Screening crystals that contain lithium for a target band gap

Which of 11 crystals that contain lithium has a band gap of 1.4 eV, within 0.2 eV? We calculate the band gap one candidate at a time with PBE in GPAW 26.7.0. All crystal structures had been relaxed with r2SCAN prior to these calculations. The table gives the known mean atomic mass of every candidate.

\begin{tabular}{lrr}
\hline
candidate & structure & mean atomic mass (u) \\
\hline
LiNbSe3 & C2/c & 67.4 \\
LiCl & rock salt & 21.2 \\
LiAgCl2 & R-3m & 46.4 \\
Li6VBr8 & Fm-3m & 48.8 \\
CsLiNb2O6 & P4/mmm & 42.2 \\
LiNO3 & R-3c & 13.8 \\
LiI & Cmcm & 66.9 \\
Li2AgSb & F-43m & 60.9 \\
LiSiPb & P6\_3/mmc & 80.7 \\
Li8Ag4Bi3Sb & P-43m & 77.2 \\
LiBiSe3 & R-3c & 90.6 \\
\hline
\end{tabular}

Guided by earlier results, in which crystals that contain lithium with a higher mean atomic mass mostly show a smaller band gap, the search proceeds accordingly. The first candidate, LiNbSe3, gives 0.0 eV. This is too low, so a crystal with a lower mean atomic mass follows: Li6VBr8 (48.8 u), giving 1.4 eV. This crystal is the one sought, and the search ends.